Strain along [001] under uniaxial stress as a means of setting the volume per atom of CaO (rock salt)

At which strain along [001] under uniaxial stress does the volume per atom of CaO (rock salt) reach 13.67 Å³, within 0.03 Å³? This was determined by rigid-ion Morse calculations in LAMMPS. The setting may take the values -1.5, 0, +1.5 and +3 % and no others.

A first calculation at +1.5 % gives a value of 13.75 Å³.

So far the value is too high. It is known that stretching a crystal usually gives it more volume. The search therefore continues with -1.5 %, and the result is 13.46 Å³.

Fitting a straight line to the two most recent points suggests about +0.7 %. The closest setting that can be used is 0 %, where the result is 13.61 Å³.

The results for 0 % and +1.5 %, which are neighbours among the available settings, lie on opposite sides of 13.67 Å³, and neither is within the tolerance. The closest result is that of 0 %, namely 13.61 Å³. Drawing a straight line between the two results, the target is met at about +0.6 %.